The question addressed here is which strain along [0001] under uniaxial stress gives Lu (hcp) a c-axis Drude plasma energy of 5.38 eV, to within 0.01 eV. Runs are carried out with r2SCAN in the unnamed code. Runs may be carried out at -2, -1, 0, +1 and +2 %, and at no other settings.

A first calculation at 0 % returns 5.25 eV. This is below the target, and a single run does not show which way to move, so a second run is made at +1 %. It gives 5.20 eV. The last two points, joined by a straight line, meet the target at around -2.6 %. Taking the nearest available setting, -2 %, the result is 5.38 eV. The result is within tolerance, which concludes the search.